# Locating a crystal of specified transverse speed of sound among crystals that contain nickel

This entry seeks a crystal with a transverse speed of sound of 3.462 km/s, within 0.070 km/s, among 15 crystals that contain nickel. Each candidate is calculated in turn with PBEsol, using VASP.

Earlier calculations give the mean nearest-neighbour distance of every candidate, as set out in the following table.

```
candidate,structure,mean nearest-neighbour distance (Å)
Li2GaNi3,R-3m,2.5005
NiRu2Mo,P-6m2,2.5797
ZrNiSi,Pnma,2.4593
AlNi,C2/m,2.4313
Ni3Si,Cu3Au type,2.4470
Al5Ni4Pt,P4/mmm,2.4982
Al3Ni2Rh,P-3m1,2.5035
ThNi2,cubic Laves,2.6993
ScAlNi2,Heusler,2.5915
BaSrNiMoO6,F-43m,2.1053
In3CoNi2,Cmmm,2.5724
NiGe,CsCl type,2.5375
Ni3Tc,Cu3Au type,2.5188
Al3Ni,P-6m2,2.5409
NiAsSe,P2_13,2.3933
```

In earlier results for crystals that contain nickel, those with a larger mean nearest-neighbour distance have mostly shown a lower transverse speed of sound. The search makes use of this. The search begins with Al3Ni, which gives 2.527 km/s. The result falls short of the target. The next candidate is therefore NiAsSe, whose mean nearest-neighbour distance is smaller at 2.3933 Å, and it yields 2.938 km/s. The value lies below the target, so BaSrNiMoO6, whose mean nearest-neighbour distance of 2.1053 Å is smaller, is calculated next, giving 3.451 km/s. This crystal meets the target within the tolerance and is the one sought, found after three runs.